# Target electron affinity within films that contain antimony

Among 12 films that contain antimony, one with an electron affinity of 3.63 eV within 0.07 eV is sought. PBEsol calculations in GPAW, one candidate at a time. The band gap of the candidates, from earlier calculations:

| candidate | crystal structure | film | band gap (eV) |
|---|---|---|---|
| Al2Ga3Sb5(100) | Imm2 | 8.7 Å | 0.59 |
| In3SbP2(100) | I-4m2 | 4.3 Å | 1.01 |
| AlGa2Sb3(110) | C222_1 | 11.6 Å | 0.53 |
| In2SbAs(11-20) | P3m1 | 4.4 Å | 1.50 |
| NaSnSb(10-10) | P6_3mc | 3.7 Å | 0.53 |
| K3Sb(0001) | P6_3/mmc | 5.3 Å | 0.57 |
| Bi3SbTe4Se2(010) | Cm | 8.6 Å | 0.45 |
| GaIn2SbAs2(100) | Imm2 | 6.5 Å | 0.26 |
| K3SbS4(001) | I-43m | 19.2 Å | 2.07 |
| CuSbS2(100) | Pnma | 12.0 Å | 0.26 |
| Ca4Sb2Se(11-20) | P-6m2 | 12.4 Å | 0.88 |
| BiSbSe3(010) | Cc | 11.2 Å | 0.86 |

Earlier results for films that contain antimony show that a larger band gap mostly goes with a smaller electron affinity. This guides the choice of candidates.

Candidate 1 is In3SbP2(100), with an electron affinity of 3.75 eV.

The value is above the target, so the next candidate has a larger band gap. This is In2SbAs(11-20) (1.50 eV), which gives 3.66 eV.

This crystal is the one looked for, and the search ends here.